The defect formation energy across point defects in crystals that contain gallium and the crystal closest to a target

The task: find, among 11 point defects in crystals that contain gallium, a crystal whose defect formation energy is 0.897 eV within 0.100 eV. We run PBE in CP2K, one candidate at a time. The table shows the outward shift of the neighbours of every candidate, taken from earlier calculations.

```
candidate    crystal structure                                                     defect  mean outward shift of neighbours (Å)
AlGaIn2N4                   Cm          In-on-Ga antisite (site 1 of 2), cell of 32 atoms                                 0.152
Al2Ga3SbAs4                R3m          Sb-on-As antisite (site 4 of 4), cell of 30 atoms                                 0.143
AlGa4As5                    Cm                 Ga vacancy (site 4 of 4), cell of 29 atoms                                -0.214
Sc2AlGaN4               P4/mmm  N vacancy (next to 1 Al, 1 Ga and 4 Sc), cell of 31 atoms                                 0.019
GaInTeSe                     –                        In vacancy, sheet, cell of 35 atoms                                -0.822
GaInN2                    P3m1                        In-on-Ga antisite, cell of 36 atoms                                 0.159
GaInAsP             I2_12_12_1                         P-on-Ga antisite, cell of 32 atoms                                -0.018
ScAlGa2N4                P-42m                        Sc-on-Al antisite, cell of 32 atoms                                 0.155
AlGaNi2                Heusler                               Ga vacancy, cell of 31 atoms                                -0.021
Sc3Al4GaN8                R-3m        N vacancy (next to 3 Al and 3 Sc), cell of 31 atoms                                 0.051
AlGaInSb3                 P3m1       Sb vacancy (next to 3 Al and 1 Ga), cell of 23 atoms                                -0.251
```

For point defects in crystals that contain gallium, earlier results point to a pattern: when the outward shift of the neighbours is larger, the defect formation energy is mostly lower. We choose candidates with that in mind.

1. First up is the Ga vacancy in AlGaNi2, which gives 1.758 eV.
2. Above the target, so a larger outward shift of the neighbours is next: the In-on-Ga antisite in GaInN2 with 0.159 Å. Result: 0.885 eV.

The search stops with this crystal, since it is the one we were looking for.